### Lattice parameter b of Sc2InN3 (Immm) as a function of pressure

We sought the pressure at which the lattice parameter b of Sc2InN3 (Immm) reaches 4.5410 Å within 0.0020 Å, using PET-MAD-S 1.6 calculations in UPET. Calculations are available only at the following settings: 0, 2, 4 and 6 GPa.

The search started at 0 GPa with a result of 4.5570 Å. It is known that pressure usually shortens the lattice parameters. As the value so far was too high, the search moved to 4 GPa, where the result was 4.5274 Å. A linear estimate from the last two results places the target near 2.2 GPa. At the closest available setting, 2 GPa, we obtain 4.5420 Å. The tolerance is thus satisfied, and the search terminates after three runs.